We look for the pressure that brings the volume per atom of WP (Pnma) to 14.34 Å³, to within 0.04 Å³, with PET-MAD-S 1.6 calculations run in UPET 0.3.1. Calculations are limited to the settings 0, 3, 6 and 12 GPa.

The first run, at 0 GPa, gives 14.54 Å³. So far the result is too high, and pressure lowers the volume per atom. The search therefore moves to 6 GPa and obtains 14.12 Å³. A straight line through the last two runs reaches the target near 2.9 GPa. The nearest available setting is 3 GPa, which gives 14.32 Å³. That meets the target 14.34 Å³ within the tolerance. Search complete after three runs.